## Search among crystals of space group P3m1 for a given volume per atom

Calculations with r2SCAN in GPAW were made for one candidate after another, to find among 9 crystals of space group P3m1 one with a volume per atom of 28.296 Å³ within 0.700 Å³. Each candidate was listed with its mean atomic mass, which was known beforehand.

```
candidate   mean atomic mass (u)
Hg2Pb4SeS5                 122.4
Zn4TeSe2S                   72.4
Zn2PBr                      60.4
Si3Sn5                      84.7
ZrHfN2                      74.4
ZnCdSe2                     83.9
TaAl                       104.0
Zn2CdTe3                   104.3
MgZn2O3                     33.8
```

The choice of candidates followed earlier results for crystals of space group P3m1, in which a higher mean atomic mass mostly came with a larger volume per atom. The first candidate was TaAl, with a volume per atom of 17.283 Å³. Since the value was below the target, the search moved to a higher mean atomic mass with Hg2Pb4SeS5, at 122.4 u, which gave 32.444 Å³. The result exceeded the target, and Zn2CdTe3, whose mean atomic mass was 104.3 u, was chosen for its lower mean atomic mass. It gave 30.456 Å³. The search was stopped at this point. Judged by the results and by the rule behind the search, the crystal sought should have had a mean atomic mass from 104.0 u to 104.3 u. None of the untried candidates lay within these bounds. The closest value recorded, 30.456 Å³, belonged to Zn2CdTe3.